**Finding the thickness of a film with (001) faces that gives CsCl (rock salt) its wanted minimum direct gap**

For CsCl (rock salt), we search for the thickness of a film with (001) faces that brings the minimum direct gap to 4.635 eV, within 0.004 eV. Each run uses PBE in GPAW 26.7.0. The available runs use 3.5, 7.1, 10.6 and 14.2 Å, and nothing lies in between.

We start at 7.1 Å and obtain 4.620 eV.

This is too low, and a single run does not show which way to go. A second run at 14.2 Å gives 4.634 eV. This lies within the tolerance, so the search stops after two runs.